Goal: a basal-plane product of resistivity and mean free path of 24.1 ×10⁻¹⁶ Ω m² for Ta2C (CdI2 type), within 0.1 ×10⁻¹⁶ Ω m², by adjusting the pressure. All runs use PBEsol in VASP. Only the following settings can be used for a run: 0, 3, 6 and 9 GPa.

I start at 0 GPa, which gives 24.4 ×10⁻¹⁶ Ω m². Because the first run, at the end of the range, gave a value that was too high, I could only move in one direction. I chose 6 GPa and obtained 23.7 ×10⁻¹⁶ Ω m².

Drawing a straight line through the last two points, I expect the target at about 2.6 GPa. The run at 3 GPa, the nearest setting, gives 24.1 ×10⁻¹⁶ Ω m². The value is within the tolerance, which completes the search in three runs.